The question was which of 11 films that contain strontium has an electron affinity of 3.42 eV, to within 0.09 eV. I calculated the electron affinity for one candidate at a time with PBE in VASP 6.6.1. The crystal structures themselves come from an earlier relaxation with PBEsol.

The table below gives the band gap for each candidate, taken from earlier calculations.

```
candidate	crystal structure	film	band gap (eV)
BaSrF4(110)	–	8 Å, Ba at the surface	5.34
SrHfO3(100)	I4/mcm	11.4 Å	3.95
SrZnNF(100)	P4/nmm	7.3 Å	1.05
Sr2Si(010)	Pnma	10.2 Å	0.17
Ba3Sr2S5(110)	–	11 Å, Sr at the surface	1.65
Sr2PH(11-20)	P3m1	8.8 Å	1.36
SrMgS2(001)	–	10 Å, Sr at the surface	1.95
SrTe(110)	rock salt	11.7 Å	1.39
SrCaO4(100)	I422	7.3 Å	2.29
BaSr4O5(010)	Immm	10.4 Å	2.33
SrAl2Si2(11-20)	P-3m1	4.2 Å	0.69
```

Among films that contain strontium, a larger band gap usually goes with a smaller electron affinity, at least in earlier results. That steered which candidates I picked.

BaSrF4(110) was calculated first and gave an electron affinity of 0.77 eV.

Too low, so I moved to a crystal with a smaller band gap, namely SrZnNF(100) (1.05 eV), which gave 3.51 eV.

This crystal fits the target, so no further candidates needed checking.